This section searches for the biaxial strain in the (0001) plane at which NbMoSe2S2 (P3m1) has a density of 5.84 g/cm³, within 0.02 g/cm³. The runs use PBE+D3(BJ) in VASP. No values are stored for settings other than -1.6, -0.8, 0, +0.8 and +1.6 %.

The first run, at 0 %, gives 5.93 g/cm³.

So far the result is too high, and stretching a crystal usually lowers its density. This points to +0.8 % as the next setting. It gives 5.85 g/cm³. With the target of 5.84 g/cm³ met within the tolerance, the search ends.